### Minimum direct gap of GeBi4Te7 (P-3m1) as a function of biaxial strain in the (0001) plane

This section determines the biaxial strain in the (0001) plane for which the minimum direct gap of GeBi4Te7 (P-3m1) is 0.36 eV within 0.01 eV. All runs use LDA (VWN) in FLEUR MaX-R8.1. The calculations used crystal structures relaxed with rev-vdW-DF2. Runs are available at 0, +1, +2 and +3 % and at no intermediate or further settings.

The run at +1 % is the first and gives 0.31 eV.

The first value is under the target. To find which way to go, 0 % is tried next, which gives 0.36 eV. This is sufficiently close to the target of 0.36 eV, so the search ends after two runs.